SiGe (P3m1) with the biaxial strain in the (0001) plane varied to match a required density

The exercise asked at which biaxial strain in the (0001) plane the density of SiGe (P3m1) reached 3.72 g/cm³, within 0.01 g/cm³. Calculations with HSE06 in the unnamed plane-wave code were used to answer it. Runs could be carried out only at 0, +1.5, +3 and +4.5 %, so the search was restricted to these settings.

The search started with a run at 0 %, which gave 3.91 g/cm³. At this stage the value was too high. It is known that stretching a crystal usually lowers its density. The search therefore continued with +3 %, and the result was 3.72 g/cm³. The result was close enough to 3.72 g/cm³, within the tolerance, and the search stopped here.